# Matching a wanted degree of spin polarisation near the Fermi level within crystals of space group Cmmm that contain oxygen

The goal is a degree of spin polarisation near the Fermi level of 37 %, within 3 %, found among 12 crystals of space group Cmmm that contain oxygen. The degree of spin polarisation near the Fermi level of each candidate is calculated in turn with PBEsol in GPAW.

For reference, the table below gives the mean nearest-neighbour distance of the candidates, taken from earlier calculations.

| candidate | mean nearest-neighbour distance (Å) |
|---|---|
| VFeO4 | 1.8768 |
| TiVO4 | 1.9246 |
| HfVO4 | 1.9582 |
| RhMoS2O2 | 2.1216 |
| CrRhS2O2 | 2.0703 |
| CrPbO4 | 1.9494 |
| Fe2GeO | 2.1235 |
| SrNi2O3 | 1.9779 |
| SrCo2O3 | 1.9710 |
| VAlSe2O2 | 2.0534 |
| NbVO4 | 1.9791 |
| BaNi3O4 | 1.9698 |

We can use a trend seen before in crystals of space group Cmmm that contain oxygen: a larger mean nearest-neighbour distance mostly comes with a lower degree of spin polarisation near the Fermi level. It points to the next candidate.

The search opens with SrCo2O3, whose degree of spin polarisation near the Fermi level is 72 %.

The result is too high. We move to CrRhS2O2, whose mean nearest-neighbour distance is larger at 2.0703 Å, and get 58 %.

That is above the target. A crystal with a larger mean nearest-neighbour distance should help, so Fe2GeO (2.1235 Å) is next, giving 37 %.

That matches 37 % within the tolerance, so this is our crystal.